## Number of layers required for a target band gap in MoSe2 (P6_3/mmc)

Target: a band gap of 1.169 eV for MoSe2 (P6_3/mmc), within 0.030 eV. Variable: number of layers. Method: rev-vdW-DF2 in VASP 6.6.1. Runs are available only at 1, 2, 3 and 4 layers.

The search begins at 1 layer, with a result of 1.511 eV.

Run one sat at the edge of the available settings and came out too high. With one side left to search, 2 layers is next. Result: 1.158 eV.

This meets the target of 1.169 eV within tolerance, so no further runs are needed.